**Selection from films with (110) faces that contain selenium by ionisation energy**

Among 10 films with (110) faces that contain selenium, a crystal with an ionisation energy of 4.968 eV, within 0.040 eV, was sought. The ionisation energy was calculated for one candidate at a time with LDA in VASP. The candidates and their mean nearest-neighbour distances, as obtained in earlier calculations, are as follows.

```
candidate,crystal structure,film,mean nearest-neighbour distance (Å)
PbSe(110),–,"9 Å, Pb at the surface",2.85
ZnSe(110),zinc blende,9.8 Å,2.38
SnPbSe2(110),–,"9 Å, Sn at the surface",2.81
Pb5SeS4(110),I4/mmm,11.8 Å,2.77
GaCuSe2(110),I-42d,5.9 Å,2.34
Cd2SeS(110),P4/mmm,5.5 Å,2.64
BeSe(110),zinc blende,9.0 Å,2.17
Cd2Pb5Se7(110),–,"15 Å, Cd at the surface",2.85
Sb4Te5Se(110),C2/m,7.1 Å,2.77
SnSeS(110),I4_1md,10.6 Å,2.56
```

The choice of candidates relied on earlier results for films with (110) faces that contain selenium, in which the ionisation energy is mostly lower where the mean nearest-neighbour distance is larger.

The search starts with SnPbSe2(110), which gives 5.134 eV. Since the value exceeds the target, PbSe(110) was taken next because of its larger mean nearest-neighbour distance of 2.85 Å. The result is 4.945 eV. With this result within the tolerance, the search is complete. It required two runs.